**Candidates for a given density of states at the Fermi level among crystals of space group I4/mmm**

The question addressed is which of 9 crystals of space group I4/mmm has a density of states at the Fermi level of 0.796 states/eV per atom, within 0.030 states/eV per atom. The density of states at the Fermi level is calculated one candidate at a time with PBEsol in Quantum ESPRESSO.

The mean atomic mass of each candidate is already known and is listed below.

```
candidate  mean atomic mass (u)
BaFe2As2                  79.77
LaCo2As2                  81.32
LaCo2P2                   63.74
BaNi2As2                  80.91
Ni                        58.69
LaCo2B2                   55.68
BaRu2As2                  97.86
BaZn2As2                  83.59
Bi2TeO2                  115.51
```

For crystals of space group I4/mmm, it is known from earlier results that a higher mean atomic mass mostly goes with a lower density of states at the Fermi level. Candidates are chosen with this in mind.

1. A first calculation was made for BaFe2As2, giving 0.621 states/eV per atom.
2. Since the result was too low, LaCo2P2 was chosen next for its lower mean atomic mass of 63.74 u. A value of 0.785 states/eV per atom was obtained.

With this result, the crystal sought is identified, and the search is stopped.